For CoPdSi2 (P2_1), we look for the biaxial strain in the (001) plane that brings the volume per atom to 12.803 Å³, within 0.010 Å³. Each run uses SevenNet-0 in SevenNet. The settings we can actually compute are -1, 0, +1 and +2 %, and that is the full list.

The first run, at 0 %, gives 12.612 Å³. Right now we are too low. Here the physics helps: stretching a crystal usually gives it more volume. That points us to +2 %, which gives 12.802 Å³. That falls inside the tolerance around the target, and we are done after two runs.